**Finding the pressure at which Al2SbP (P-4m2) reaches a given volume per atom**

Question: which pressure gives Al2SbP (P-4m2) a volume per atom of 23.92 Å³, to within 0.06 Å³? Runs with VASP at the PBEsol level settle it. The calculations are limited to 0, 1, 2 and 4 GPa.

A first calculation at 0 GPa yields 24.56 Å³. The current value is too high. Pressure lowers the volume per atom, so 2 GPa is the next choice, and it gives 23.88 Å³. This lies close enough to the target of 23.92 Å³, and the search is complete after two runs.